### Screening crystals of space group Amm2 for a target formation energy

Aim: a crystal among 12 crystals of space group Amm2 with a formation energy of -1.757 eV/atom, within 0.070 eV/atom. Method: SevenNet-l3i5 in SevenNet, one candidate at a time. Earlier calculations give the following mean nearest-neighbour distance for the candidates.

```
candidate  mean nearest-neighbour distance (Å)
In3AuAs3P                                2.556
Cd4Te2SeS                                2.689
SrCaTi2O6                                2.019
Zn3CdS2O2                                2.116
Cu5AgSn2                                 2.667
CaCdS2O8                                 1.633
CrWB2                                    2.040
ZrHf3Si8                                 2.573
ZnCd3S4                                  2.465
TiPdSi4                                  2.503
Ta7WCN5                                  2.166
Fe7NiB4                                  2.114
```

Among crystals of space group Amm2, a larger mean nearest-neighbour distance has mostly gone with a higher formation energy in earlier results. I let this guide my choice.

1. The first candidate is ZnCd3S4, which gives -0.674 eV/atom.
2. The last value is too high. I continue with CrWB2, whose mean nearest-neighbour distance of 2.040 Å is smaller, and get -0.474 eV/atom.
3. The result for CrWB2 went against the expected direction, so the mean nearest-neighbour distance is not all that matters. I carry on with the search. With the result above the target, I go to a smaller mean nearest-neighbour distance and calculate CaCdS2O8 (1.633 Å). It gives -1.777 eV/atom.

The result is close enough to -1.757 eV/atom, so this crystal is my answer.